Finding a target band gap among crystals that contain tin

The task is to find a crystal with a band gap of 4.663 eV, within 0.200 eV. There are 16 crystals that contain tin to choose from. We calculate them one by one with HSE03 in VASP. The structures used here come from an earlier relaxation with PBEsol. The known values of the mean atomic mass are these:

```
candidate     structure  mean atomic mass (u)
CaSiSnO5           C2/c                    33
HfSi2GeSn2N8         Pm                    47
SnSiO4            F-43m                    35
Cu2SnS3              Cm                    57
TiSnO4            I-4m2                    38
Si3Ge2Sn           P3m1                    58
Ge3Sn3N8             Pm                    49
Cs2SnCl6          Fm-3m                    66
SnO2           P4_2/nmc                    50
CaSnPbCl6          P312                    64
Ge7Sn              P3m1                    78
KLaSn2Se6        P4/mmm                    89
SnO2               Pa-3                    50
Cs2SnI6           Fm-3m                   127
SnPb6Se7            R-3                   137
CsRbSnI6          F-43m                   122
```

Among crystals that contain tin, a higher mean atomic mass mostly goes with a smaller band gap. Earlier results show this. It guides our choice.

1. We start with TiSnO4. The result is 3.632 eV.
2. The value is below the target. Next comes CaSiSnO5, whose mean atomic mass is lower at 33 u. The result is 4.958 eV.
3. This lies above the target. So we move to a higher mean atomic mass. SnSiO4 has 35 u and gives 4.536 eV.

It is within the tolerance, so the search ends with this crystal.